Searching crystals that contain gallium for a specified volume per atom

Among 16 crystals that contain gallium, one with a volume per atom of 24.277 Å³ to within 0.700 Å³ is sought. Candidates are calculated one after another, using rVV10 in the unnamed plane-wave code. The table below gives the known mean atomic mass of every candidate.

\begin{tabular}{lrr}
\hline
candidate & structure & mean atomic mass (u) \\
\hline
GaGe2SbSe5 & P3m1 & 81.3 \\
GaGeSnSbTe5 & P3m1 & 113.4 \\
GaB3As2N2 & Pmm2 & 35.0 \\
GaInSe2 & R3m & 85.6 \\
GaGeSnSbS5 & P3m1 & 60.3 \\
GaTlSeS & P-6m2 & 96.3 \\
Ga2NCl & P-6m2 & 47.2 \\
Ga2GeBi2Se7 & P-3m1 & 98.6 \\
AlGaSbN & P3m1 & 58.1 \\
Ga2AsI & P3m1 & 85.3 \\
Ga2Fe2S5 & P-3m1 & 45.7 \\
GaAsP2S6 & R3 & 39.9 \\
GaB2N3 & Fmm2 & 22.2 \\
GaGeSnSbSe5 & P3m1 & 86.4 \\
GaSe & C2/m & 74.3 \\
Al4Ga2Sb3N3 & P3m1 & 54.6 \\
\hline
\end{tabular}

Earlier results show that for crystals that contain gallium the volume per atom is mostly larger when the mean atomic mass is higher. The choice of candidates follows this trend. Starting with GaTlSeS, the calculated volume per atom is 27.163 Å³. Since the value exceeds the target, the search moves to a lower mean atomic mass and takes GaGe2SbSe5 (81.3 u). Its result is 24.644 Å³. The result agrees with the target of 24.277 Å³ within the tolerance, and this crystal is therefore the one that was sought.